Our aim was to tune the pressure until the lattice parameter c of Al2SbP (P-4m2) came within 0.01 Å of 5.81 Å. All runs were done in CP2K with PBE+D3. Our choice was restricted to the settings we could actually run, which were 0, 1, 2 and 4 GPa.

The run at 0 GPa comes out at 5.84 Å. Since pressure usually shortens the lattice parameters and our value was too high, it made sense to try 2 GPa next. That run gave 5.78 Å.

From a straight line through the last two runs we expect the target at about 1.0 GPa. The nearest setting is 1 GPa, giving 5.81 Å. We stopped here, since this result is within the tolerance. In total the search took three runs.